We look for the biaxial strain in the (111) plane that brings the strain normal to the plane of Pd3Sn (Cu3Au type) to 1.1 %, to within 0.3 %, calculating with PBEsol in CP2K. Only the settings -3, -1.5, +1.5 and +3 % were available for the calculations.

The search begins at −3 %, with a result of 2.6 %.

The value so far is too high. Since a crystal that is stretched in a plane usually gets thinner across it, the next setting should lie on the side that corrects this, so we try +1.5 %, which gives −1.3 %.

The straight line through the last two points meets the target at roughly −1.3 %. At −1.5 %, the closest available setting, the result is 1.3 %.

That is close enough to the target of 1.1 %, and the search stops after three runs.